## Tuning the band gap of GaAsP2Se6 (P2_1) by biaxial strain in the (100) plane

Search over biaxial strain in the (100) plane for GaAsP2Se6 (P2_1). Target band gap: 1.73 eV within 0.01 eV. Each run is a PBE0@PBE calculation in GPAW 26.7.0. The input structures had been relaxed with PBEsol first. The available settings are -2, -1, 0, +1 and +2 %. No others can be run.

Starting point: 0 %. Result: 1.62 eV. Below target. With one point the trend is unknown, so -2 % is tried next. Result: 1.50 eV. By a straight line through the last two results, the target lies near +1.8 %. +2 % is the closest setting available. It yields 1.73 eV. The target was 1.73 eV. This result is within the tolerance. No further runs are needed.

Here are the runs, in the order in which they were done.

```
strain (%)  band gap (eV)
0                    1.62
-2                   1.50
2                    1.73
```